# Search among crystals that contain indium for a target bulk modulus

To identify a crystal with a bulk modulus of 203.97 GPa (tolerance 6.00 GPa) among 11 crystals that contain indium, candidates were calculated sequentially with PET-MAD-S 1.6+D3(BJ) in UPET. Values of formation energy for each candidate, from earlier calculations, are listed below.

\begin{tabular}{lrr}
\hline
candidate & structure & formation energy (eV/atom) \\
\hline
In4TeSeS2 & P3m1 & -0.63 \\
Sc3AlIn2N6 & Cm & -1.35 \\
Ga3In3Te2Se4 & Cm & -0.59 \\
YGa4InN6 & Cm & -0.79 \\
YAl6GaIn4N12 & P1 & -1.03 \\
ScInN2 & R3m & -1.03 \\
Ga3In2P5 & C2 & -0.44 \\
AgInTe2 & I-42d & -0.34 \\
Lu2ScInN4 & R3m & -1.68 \\
In6Sb2As3P & Pmm2 & -0.29 \\
In2CS & P3m1 & 0.07 \\
\hline
\end{tabular}

For crystals that contain indium, earlier results indicate that a higher formation energy mostly goes with a lower bulk modulus. The next candidate is chosen on this basis.

In6Sb2As3P is calculated first and gives 54.55 GPa. Below target. Next is Sc3AlIn2N6, with a lower formation energy (-1.35 eV/atom). Result: 208.09 GPa. This is the required crystal. The search is complete after two runs.